Screening crystals that contain boron by minimum direct gap

Among 13 crystals that contain boron, I looked for one with a minimum direct gap of 2.04 eV, within 0.20 eV. I calculated the minimum direct gap with PBE in Quantum ESPRESSO 7.5, one candidate at a time. Before these calculations, the crystal structures were relaxed with r2SCAN. The mean atomic mass of each candidate was already known. I list it below.

```
candidate        mean atomic mass (u)
Sc2BN3 (P6_3mc)                    24
InB5N6 (Cm)                        21
AlB2PN2 (P3m1)                     18
Sc5BN6 (R32)                       27
In2BN3 (P6_3mc)                    47
In5BN6 (R3)                        56
MgB2C2 (Pnnm)                      14
Al3In2BN6 (Cm)                     34
Al2BN3 (P3m1)                      18
GaB2PN2 (P3m1)                     25
Al2BN3 (P6_3mc)                    18
Al2BAs3 (P3m1)                     48
Al5BN6 (R3)                        19
```

I chose candidates using a trend from earlier results for crystals that contain boron. Within this group, a higher mean atomic mass is mostly accompanied by a smaller minimum direct gap.

For the first candidate, Al2BN3 (P6_3mc), I obtained 4.63 eV. To bring the value down, I turned to a crystal with a higher mean atomic mass. That was Al3In2BN6, at 34 u, which gave 1.62 eV. A straight line through the last two results puts the target at a mean atomic mass of about 32 u. Of the candidates left, Sc5BN6 comes nearest with 27 u, and it gave 2.08 eV. The value is close enough to 2.04 eV, so this crystal is the one I wanted, found after three runs.